## What pressure brings K3Sb (Fm-3m) to the wanted band gap

Problem: find the pressure for which the band gap of K3Sb (Fm-3m) is 2.311 eV, within 0.050 eV. Method: calculations with G0W0@LDA, carried out in ABINIT. The crystal structures were relaxed beforehand with LDA. Only the settings 0, 1, 2, 3 and 4 GPa are available for the runs, so the answer has to be one of these.

A first run is made at 0 GPa, and it gives 1.794 eV.
Next comes 1 GPa, which gives 2.113 eV. It is chosen because the first run, made at the extreme setting, gave a value that was too low, so only settings on the opposite side are left to try.
A straight line through the last two runs reaches the target at about 1.6 GPa. The nearest available setting is 2 GPa, which gives 2.346 eV.
This is within the tolerance of the target, so the search ends here.

To close, the runs are gathered in one table, kept in the order in which they were made.

```json
[
  {"pressure (GPa)": 0, "band gap (eV)": 1.794},
  {"pressure (GPa)": 1, "band gap (eV)": 2.113},
  {"pressure (GPa)": 2, "band gap (eV)": 2.346}
]
```